## Adjusting the pressure to set the longitudinal speed of sound of LaNbO4 (C2/c)

To determine at which pressure the longitudinal speed of sound of LaNbO4 (C2/c) comes to 6.2 km/s (within 0.1 km/s), we performed a series of PBEsol calculations with VASP. Runs can be carried out only at 0, 4, 8 and 12 GPa, with no intermediate settings.

Starting at 0 GPa, we obtain 5.8 km/s. With the first run placed at one end of the range of settings and its result too low, all remaining candidates lie on a single side. Among them, 8 GPa comes next, and it gives 6.4 km/s. The linear estimate based on the last two runs is about 5.3 GPa, and the closest setting that can be used, 4 GPa, gives 6.2 km/s. This agrees with the target of 6.2 km/s within the tolerance, and the search therefore ends here.